### Finding the strain along [0001] under uniaxial stress that gives Y2Sc3N5 (R-3m) the wanted volume per atom

The goal is a volume per atom of 12.161 Å³ for Y2Sc3N5 (R-3m), within 0.010 Å³. We change the strain along [0001] under uniaxial stress and calculate the volume per atom with PET-OMAD-S, using UPET 0.3.1. The available settings are -3, -2, -1 and 0 %. No other values can be used.

We start at 0 %. The result is 12.377 Å³.
The current value is too high. Because stretching a crystal usually gives it more volume, the next setting is -1 %. This run gives 12.300 Å³.
A straight line through the last two runs reaches the target at about -2.8 %. The nearest available setting is -3 %. It gives 12.158 Å³.
The run at -3 % gives 12.158 Å³. This is within the tolerance, so the search ends after three runs.

The following table gives each run from the steps above, in the order they were made.

| strain (%) | volume per atom (Å³) |
|---|---|
| 0 | 12.377 |
| -1 | 12.300 |
| -3 | 12.158 |